**Finding the strain along [11-20] under uniaxial stress at which Al3SbAsP (P3m1) has a desired mean nearest-neighbour distance**

To establish the strain along [11-20] under uniaxial stress at which the mean nearest-neighbour distance of Al3SbAsP (P3m1) equaled 2.4645 Å to within 0.0004 Å, a series of PBE calculations was run in VASP 6.6.1. Only the settings -2, -1, 0, +1 and +2 % were available for the calculations.

At 0 %, the initial run resulted in 2.4731 Å. Because stretching a crystal usually moves its atoms apart and the last result was too high, the search proceeded to −1 %. This run gave 2.4688 Å. A linear estimate from the last two runs placed the target near −2.0 %. The run at −2 %, the closest available setting, yielded 2.4646 Å. This value fell within the tolerance, so the search was concluded after three runs.